I searched 11 crystals that contain tellurium for a transverse speed of sound of 1.668 km/s, with a tolerance of 0.040 km/s, calculating one candidate at a time with PBEsol in the unnamed code. Earlier calculations give the volume per atom of each candidate, listed in the table below.

<table>
<tr><th>candidate</th><th>volume per atom (Å³)</th></tr>
<tr><td>Pb2TeSe (Pmmm)</td><td>30.93</td></tr>
<tr><td>InTlTeS4 (I-4)</td><td>25.99</td></tr>
<tr><td>Zn6Te3Se2S (P3m1)</td><td>24.56</td></tr>
<tr><td>Th2SiGeTe2 (P4/mmm)</td><td>25.94</td></tr>
<tr><td>ZnCd2Te3 (Cmc2_1)</td><td>31.92</td></tr>
<tr><td>AlGa3GeSb2Te (Cm)</td><td>27.56</td></tr>
<tr><td>Zn3TeSeS (Imm2)</td><td>22.99</td></tr>
<tr><td>K2AlInTe4 (I-42m)</td><td>32.26</td></tr>
<tr><td>Sn5PbTe6 (C2/m)</td><td>31.44</td></tr>
<tr><td>MnCd3Te4 (P-43m)</td><td>32.98</td></tr>
<tr><td>Al3GaGeSb2Te (Cm)</td><td>27.79</td></tr>
</table>

For crystals that contain tellurium, earlier results show that those with a larger volume per atom mostly have a lower transverse speed of sound, so I used that to guide the choice.

The first run, on Al3GaGeSb2Te, gives 2.556 km/s. With the value too high, the next candidate is MnCd3Te4, with a larger volume per atom (32.98 Å³). It yields 1.528 km/s. Linearly, the last two results point to a volume per atom of about 32.27 Å³. The nearest remaining crystal is K2AlInTe4 with 32.26 Å³. It comes out at 1.617 km/s. The straight line through the last two points hits the target around a volume per atom of 31.85 Å³. ZnCd2Te3 is closest among the rest, with 31.92 Å³, and gives 1.677 km/s. This crystal is the one I was searching for.